This search looks for a crystal with a maximum zone-centre phonon frequency without LO shift of 1074.8 cm⁻¹, within 20.0 cm⁻¹, among 12 crystals that contain barium. The maximum zone-centre phonon frequency without LO shift is calculated with PBE in CP2K 2026.2, one candidate at a time. The table below gives the known volume per atom of each candidate. The values are taken from earlier calculations.

```
candidate,volume per atom (Å³)
BaTiS3 (R3m),23.0
BaCaO2 (P4/mmm),19.0
BaSrZr2Se6 (P-6m2),28.9
Ba2Si3 (Imm2),30.7
Ba2HfTiSe6 (Fm-3m),27.8
Ba2ZrNbO6 (P4/mmm),14.8
BaTi3Pb2O9 (Cmmm),12.8
BaSrSO (R3m),25.2
BaHfS3 (P3m1),25.7
BaCaHf2O6 (P4/mmm),14.2
BaAg2Se2 (I4/mmm),25.9
BaB6 (Pm-3m),11.2
```

The choice of candidates is guided by earlier results for crystals that contain barium. In these, the maximum zone-centre phonon frequency without LO shift is mostly lower when the volume per atom is larger.

The search begins with Ba2HfTiSe6, which gives a maximum zone-centre phonon frequency without LO shift of 257.5 cm⁻¹. The result lies below the target. The search moves to a smaller volume per atom. The next candidate is BaB6, with 11.2 Å³. It yields 1063.8 cm⁻¹. This crystal meets the tolerance. The search among candidates is complete.